## Screening point defects in crystals that contain sulfur for a chosen change in volume per atom

Task: find which of 12 point defects in crystals that contain sulfur had a change in volume per atom of -9.09 %, within 0.60 %. The change in volume per atom was calculated with MS2 in GPAW 26.7.0, one candidate at a time.

The table below records the distance to the site's neighbours of the candidates, taken from earlier calculations.

| candidate | crystal structure | defect | mean distance to neighbours (Å) |
|---|---|---|---|
| NbSnS2 | P6_3/mmc | 25% O | 2.21 |
| Zn3Cd3SeS5 | P3m1 | Bi-doped, cell of 36 atoms | 2.77 |
| SnS2 | Fd-3m | 25% Cu | 2.40 |
| Co2CuS4 | spinel | 12.5% P | 2.27 |
| Zn4CdSe2S3 | R3m | Br-doped, cell of 30 atoms | 2.68 |
| Cd4Te2SeS | Pmm2 | 25% Ag | 2.66 |
| TaCu3S4 | P-43m | Cd-doped, cell of 32 atoms | 2.58 |
| Zn4SeS3 | Pm | 25% In | 2.64 |
| In2SeS2 | C2 | 25% Br | 3.06 |
| SnPb3S4 | P4/mmm | 25% Bi | 3.05 |
| Cd4SeS3 | P3m1 | 25% In | 2.60 |
| ZnS | P6_3mc | 25% In | 2.66 |

For point defects in crystals that contain sulfur, earlier results showed distance to the site's neighbours and change in volume per atom rising together: where the distance to the site's neighbours was larger, the change in volume per atom was mostly larger as well. The candidates were chosen accordingly.

First candidate: Br-doped Zn4CdSe2S3. Its change in volume per atom came out as 2.67 %.

The last result was above the target. Next was NbSnS2 with 25% O, chosen for its smaller distance to the site's neighbours of 2.21 Å, and it gave -8.81 %.

Its result lay within the tolerance, so this was the crystal looked for. The search ended after two runs.